Target: in-plane stress of CsW2O6 (Fd-3m) equal to -5.33 GPa within 0.50 GPa, varying biaxial strain in the (001) plane. Method PBEsol, code GPAW. The setting can only take the values -2, -1, +1 and +2 %.

First run, at -1 %: -2.58 GPa.

The value so far is too high. Since more stretching needs more tensile stress, the next setting to try is -2 %, which gives -5.28 GPa. That is close enough to -5.33 GPa to be within the tolerance, so no further runs are needed.